We wanted to find the biaxial strain in the (010) plane at which Ti4CN3 (C2/m) had a density of 5.176 g/cm³, give or take 0.020 g/cm³. For that we ran PBE in Quantum ESPRESSO. Only the settings -2, -1, 0, +1 and +2 % are admissible for the calculations.

We started at -2 % and got 5.396 g/cm³.

At this point the value was too high. We knew that stretching a crystal usually lowers its density, so we moved to 0 %, which gave 5.242 g/cm³.

From the last two runs, a linear estimate gave about +0.9 %. We could not run exactly there, so we took +1 % and got 5.167 g/cm³.

That fell inside the tolerance, and we were done after three runs.